Here we have 11 crystals of space group Immm, and we want the one whose Grüneisen parameter is 0.9, give or take 0.1. The Grüneisen parameter of each candidate gets calculated with PBEsol in VASP, one after the other. Here is the formation energy for every candidate, taken from earlier calculations:

| candidate | formation energy (eV/atom) |
|---|---|
| W3SnO8 | -1.820 |
| NbPd2 | -0.461 |
| Hf2TiC3 | -0.949 |
| Pt2Mo | -0.404 |
| MgZn3F8 | -2.616 |
| Ge3PbO8 | -1.485 |
| VPd2 | -0.305 |
| Sr2CuO3 | -2.186 |
| Li9BiSb2 | -0.625 |
| VPt2 | -0.575 |
| TiNb2C3 | -0.766 |

So for crystals of space group Immm, earlier results say the formation energy and the Grüneisen parameter mostly rise together. A higher formation energy tends to mean a larger Grüneisen parameter, and we pick on that basis.

Starting with Pt2Mo, we get a Grüneisen parameter of 2.6. That is too high, so a crystal with a lower formation energy comes next: MgZn3F8, with a formation energy of -2.616 eV/atom. It gives 0.9. So this is the crystal we were looking for.